At what biaxial strain in the (001) plane does the volume per atom of ZrHfCl8 (P2) come to 26.74 Å³, within 0.05 Å³? Calculations with r2SCAN+D3(BJ) in VASP 6.6.1 will settle this. We should keep in mind that runs can only be made at the following settings: -0.75, 0, +0.75 and +1.5 %.

The first run, at 0 %, gives 27.05 Å³.

The value so far is too high. Since stretching a crystal usually gives it more volume, the next setting should lie on the side this indicates, and so we take -0.75 %, which gives 26.74 Å³. With this the target of 26.74 Å³ is reached within the tolerance, and the search ends after two runs.